Finding the biaxial strain in the (001) plane that gives Y3Al3In2N8 (Cm) the wanted volume per atom

We want to know at what biaxial strain in the (001) plane the volume per atom of Y3Al3In2N8 (Cm) comes to 11.51 Å³, give or take 0.02 Å³. To find out, we run PBEsol in VASP. The settings we are able to run are -2.4, -1.6, -0.8 and 0 %, and no others.

We start at 0 % and get 11.73 Å³.
We know that stretching a crystal usually gives it more volume. With the current value too high, that points towards -0.8 %, and the run there gives 11.61 Å³.
A straight line through the last two runs reaches the target at about -1.47 %. The nearest setting available is -1.6 %, which gives 11.51 Å³.
That is close enough to 11.51 Å³, and the search ends after three runs.